In this example, the share of Ga replaced by In is sought at which the Poisson's ratio of Sc3Al3Ga5BN12 (P31m) reaches 0.2957, within 0.0010. The question is answered by calculations with PET-OMat-S in UPET 0.3.1. Runs are restricted to a fixed set of settings, namely 40, 60, 80 and 100 %.

First, the calculation is run at 100 %, giving 0.3171. The first run was made at an end of the range, and the value obtained was too high. Only the settings on one side therefore remain, so 60 % is tried next. It gives 0.3006.

The next setting is found with a straight line through the last two runs, which meets the target at about 48 %. At 40 %, the nearest setting available, a value of 0.2953 is obtained. The required accuracy has been reached, and the search is finished with three runs.